### Matching a wanted volume per atom among crystals that contain fluorine

The task is to find, among 12 crystals that contain fluorine, one with a volume per atom of 20.379 Å³ within 0.400 Å³. The volume per atom is calculated with PBE in GPAW, candidate by candidate.

The mean atomic mass of each candidate is already known:

```
candidate     structure  mean atomic mass (u)
SrAgOF           P4/nmm                  57.6
SrClF            P4/nmm                  47.4
BaSrCl2F2          Imma                  55.6
Na2YTe2F           Cmmm                  68.2
CuClF      half-Heusler                  39.3
CoF3          ReO3 type                  29.0
Mn2PF                Cm                  40.0
KMg2ScF8             Cm                  23.7
BaWF6             Fm-3m                  54.4
SrBIF4            F-43m                  43.0
Hf2SeSF4         P4/mmm                  68.0
CsKF2              R-3m                  52.5
```

For crystals that contain fluorine, earlier results link a higher mean atomic mass mostly to a larger volume per atom. The next candidate is chosen accordingly.

Run 1, Na2YTe2F: 28.865 Å³.

Above target. The next candidate, SrBIF4, has a lower mean atomic mass of 43.0 u and gives 18.373 Å³.

A straight line through the last two results puts the target at a mean atomic mass of about 47.8 u. Of the remaining candidates, SrClF comes nearest (47.4 u) and gives 20.451 Å³.

The target of 20.379 Å³ is met, and the search ends with this crystal.